At which pressure does the change in volume per atom of SrTiO3 (cubic perovskite) come to −2.2 %, within 0.1 %? This is found out here by a series of calculations with PBEsol, carried out in VASP 6.6.1. It should be kept in mind that runs are possible at 1.5, 3, 4.5 and 6 GPa and at no other settings.

At 3 GPa, the first run gives −1.5 %. Since the value is too high and the right direction is not yet known, a second run is made at 6 GPa. This gives −3.0 %.

If a straight line is drawn through the last two results, the target is reached at about 4.4 GPa. The run is made at the nearest available setting, 4.5 GPa, and gives −2.3 %. The target is therefore met within the tolerance, and the search ends here after three runs.